## SiGe2Sn (P-4m2): volume per atom controlled by strain along [001] under uniaxial stress

Target: a volume per atom of 25.482 Å³ ± 0.020 Å³ for SiGe2Sn (P-4m2). Setting varied: strain along [001] under uniaxial stress. Method: GFN1-xTB, run in tblite. The accessible settings are limited to 0, +1.2, +2.4 and +3.6 %.

Starting at 0 %, the result is 25.428 Å³. The result so far is too low. As stretching a crystal usually gives it more volume, the search moves to +2.4 %, which yields 25.614 Å³. By a straight line through the last two points, the target lies at about +0.7 %. +1.2 % is nearest and gives 25.520 Å³. Result: no setting qualifies. The neighbours 0 % and +1.2 % bracket 25.482 Å³ without reaching the tolerance. +1.2 % is nearer, with 25.520 Å³. On a straight line between them, 25.482 Å³ is reached at about +0.7 %.

In order, the runs were as follows.

\begin{tabular}{lr}
\hline
strain (\%) & volume per atom (Å³) \\
\hline
0 & 25.428 \\
2.4 & 25.614 \\
1.2 & 25.520 \\
\hline
\end{tabular}